# Dependence of the minimum direct gap of Si3GeO8 (P2/m) on strain along [100] under uniaxial stress

At what strain along [100] under uniaxial stress does the minimum direct gap of Si3GeO8 (P2/m) reach 3.761 eV within 0.004 eV? Runs with PBEsol in GPAW settle this. Calculations are available only at 0, +1, +2 and +3 %, so the answer must be chosen from these settings.

In the first run, at 0 %, the value obtained is 3.843 eV.

The opening run, at the outermost setting, returned a value that is too high. The remaining candidates all lie on one side of it, so +1 % follows, with a result of 3.807 eV.

The last two points, joined by a straight line, meet the target at roughly +2.3 %. The closest available setting is +2 %, with a result of 3.781 eV.

A linear estimate places the target at about +2.8 %. At +3 %, the nearest available setting, the result is 3.763 eV.

This meets the target of 3.761 eV within the tolerance, and no further runs are needed.